Here the search is over 11 crystals of space group P-6m2 that contain tin for a volume per atom of 17.53 Å³, allowing 0.30 Å³. The calculations are done one at a time with PBEsol in VASP.

The table below lists the mean atomic mass of each candidate, which is known in advance.

```
candidate  mean atomic mass (u)
K2SnPbO4                  58.51
Ag2SnPbO4                 75.71
Ga2CdSnO6                 46.66
Al2CdSnO6                 38.11
ZnSnN2                    53.03
Ti4AlSnC2                 45.15
In2CdSnO6                 55.68
CuPd2Sn                   98.77
Zr2SnO3                   58.19
GeSn2O3                   59.67
In7Sn                    115.31
```

For crystals of space group P-6m2 that contain tin, earlier results show that those with a higher mean atomic mass mostly have a larger volume per atom. That helps decide which candidate to try next.

The first candidate is GeSn2O3, with a volume per atom of 14.38 Å³.

That falls short, so the next candidate is Ag2SnPbO4, with a higher mean atomic mass of 75.71 u. Its result is 16.44 Å³.

The value is below the target. A crystal with a higher mean atomic mass is needed, so I took CuPd2Sn (mean atomic mass of 98.77 u), and it gives 17.61 Å³.

So this is the one, and the search ends after three runs.